### Screening crystals of space group C2/m that contain silicon for a target shear modulus

The task is to find, among 14 crystals of space group C2/m that contain silicon, one with a shear modulus of 87.76 GPa, within 4.00 GPa. Candidates are calculated one after another with PET-OMat-S in UPET.

Earlier calculations provide the volume per atom of all candidates, listed here.

```json
[
  {"candidate": "CeYCo4Si4", "volume per atom (Å³)": 14.9},
  {"candidate": "SiSnC", "volume per atom (Å³)": 17.4},
  {"candidate": "Si4Ge", "volume per atom (Å³)": 21.0},
  {"candidate": "Na2CoSiO4", "volume per atom (Å³)": 9.9},
  {"candidate": "W3MoSi8", "volume per atom (Å³)": 13.7},
  {"candidate": "Zr2Si3Sb", "volume per atom (Å³)": 18.6},
  {"candidate": "CaHfMn4Si4", "volume per atom (Å³)": 15.0},
  {"candidate": "CoNi2IrSi8", "volume per atom (Å³)": 13.7},
  {"candidate": "CaZrMn4Si4", "volume per atom (Å³)": 15.2},
  {"candidate": "TaMnSi4", "volume per atom (Å³)": 13.3},
  {"candidate": "HfSiGe4N8", "volume per atom (Å³)": 10.5},
  {"candidate": "CaTiMn4Si4", "volume per atom (Å³)": 14.7},
  {"candidate": "Si", "volume per atom (Å³)": 21.2},
  {"candidate": "Hf3Co4Ni2Si6", "volume per atom (Å³)": 13.4}
]
```

For crystals of space group C2/m that contain silicon, earlier results suggest that the shear modulus is mostly lower where the volume per atom is larger. We use this as a guide.

The search begins with CaHfMn4Si4, for which the shear modulus is 69.12 GPa. This is too low, so we move to a crystal with a smaller volume per atom: TaMnSi4, with 13.3 Å³. It gives 128.40 GPa. A linear estimate from the last two results places the target near a volume per atom of 14.5 Å³. The nearest remaining candidate is CaTiMn4Si4 (14.7 Å³), which yields 61.21 GPa. Because the last result is too low, the next choice is Hf3Co4Ni2Si6, a crystal with a smaller volume per atom (13.4 Å³). It gives 85.10 GPa. That is within the tolerance, so the search ends with this crystal.